# Exercise: searching crystals of two elements for a wanted density

We have 11 crystals of two elements. We look for one with a density of 9.066 g/cm³, within 0.400 g/cm³. Each candidate is calculated separately with PBEsol, using the unnamed code. Each candidate comes with a known mean atomic mass, shown in the table.

| candidate | mean atomic mass (u) |
|---|---|
| FePd3 (Cu3Au type) | 93.78 |
| WMo (R-3m) | 139.90 |
| AlGa (Pm) | 48.35 |
| TiGa3 (P4/mmm) | 64.26 |
| EuO (rock salt) | 83.98 |
| ZnNi (CsCl type) | 62.04 |
| Ta3Rh (Pm-3n) | 161.44 |
| Nb2Pd (P4/nmm) | 97.41 |
| Ge15Sn (P3m1) | 75.51 |
| HfV2 (cubic Laves) | 93.46 |
| NbCr2 (cubic Laves) | 65.63 |

To choose, we look at earlier results for crystals of two elements. There, a higher density mostly goes with a higher mean atomic mass.

The first candidate is WMo. Its density comes out as 14.590 g/cm³.

We are too high. A crystal with a lower mean atomic mass should help. HfV2 has 93.46 u and gives 9.905 g/cm³.

Draw a straight line through the last two points. It meets the target near a mean atomic mass of 85.14 u. The closest remaining candidate is EuO (83.98 u). The result is 9.102 g/cm³.

This crystal is the one we were looking for.